The aim here is to find the biaxial strain in the (111) plane at which the in-plane stress of HfOs (CsCl type) equals 3.9 GPa to within 0.8 GPa. The calculations use PBE as implemented in VASP. Calculations are available only at -2, -1, +1 and +2 %.

Beginning at +2 %, the calculation returns 7.5 GPa.
It is known that more stretching needs more tensile stress. Given a result that is too high, the search continued with +1 %, which gave 3.8 GPa.
This satisfies the tolerance around the target 3.9 GPa, and the search concludes after two runs.